The goal was to identify which of 12 crystals that contain boron has a mean nearest-neighbour distance of 2.228 Å to within 0.020 Å. For this purpose, the mean nearest-neighbour distance was calculated with r2SCAN in VASP 6.6.1, one candidate after another. The mean atomic mass of each candidate is already known and is listed in the following table.

| candidate | structure | mean atomic mass (u) |
|---|---|---|
| Mo6BC3 | Amm2 | 62.25 |
| Sc3InB2N6 | C2 | 29.61 |
| Al3B2As3P2 | R3m | 38.93 |
| AlB2N3 | P-4m2 | 15.10 |
| LaYB4C4 | P4/m | 31.91 |
| BSbN2 | R3m | 40.15 |
| MgB | P6_3/mmc | 17.56 |
| B3As2P | Imm2 | 35.54 |
| LaB2ClO4 | P-1 | 32.50 |
| ScBAs2 | P3m1 | 51.40 |
| Sc3Al2BN6 | Amm2 | 23.64 |
| B4SbP3 | Amm2 | 32.24 |

The choice of candidates was guided by earlier results for crystals that contain boron, in which a higher mean atomic mass mostly goes together with a larger mean nearest-neighbour distance.

The first candidate, Al3B2As3P2, gives a mean nearest-neighbour distance of 2.197 Å. This is below the target, so we turned to a crystal with a higher mean atomic mass, namely BSbN2 (40.15 u), which gives 1.730 Å. Against the rule of thumb, BSbN2 yields a value further from the target, so the mean atomic mass alone cannot account for the trend. We continued with the candidates still left. As the value lies below the target, the search continued with Mo6BC3, which has a higher mean atomic mass of 62.25 u and gives 2.266 Å. The value exceeds the target, and we therefore selected ScBAs2, whose mean atomic mass of 51.40 u is lower. Its calculation gives 2.224 Å. This crystal is therefore the one sought, and the search ended after four runs.